Among 11 crystals of space group P3m1, we look for one with an elastic constant C12 of 52 GPa, to within 1 GPa. Each candidate is calculated in turn with SevenNet-l3i5+D3(BJ), using SevenNet 0.13.0. Before choosing, we list the volume per atom of each candidate, which earlier calculations have already provided.

\begin{tabular}{lr}
\hline
candidate & volume per atom (Å³) \\
\hline
AlIn2P3 & 23.617 \\
AlIn2As3 & 26.642 \\
GaAlAs2 & 22.864 \\
Al4TeSeS2 & 24.788 \\
GaAlP2 & 20.198 \\
GaAlN2 & 10.936 \\
Zn3In2Te6 & 30.788 \\
ZnHgS2 & 22.607 \\
BeCd3Te2Se2 & 28.424 \\
Al4Se3S & 24.151 \\
AlIn3P4 & 24.200 \\
\hline
\end{tabular}

We are guided by earlier results for crystals of space group P3m1, in which those with a larger volume per atom mostly show a lower elastic constant C12. We start with Al4TeSeS2, which gives 24 GPa. The value falls short, so we go to GaAlP2, whose volume per atom of 20.198 Å³ is smaller. We obtain 63 GPa. Treating the last two results as lying on a straight line, we expect the target near a volume per atom of 21.493 Å³. We take ZnHgS2, whose volume per atom of 22.607 Å³ is closest, and get 53 GPa. The search is complete after three runs, since this crystal meets the requirement.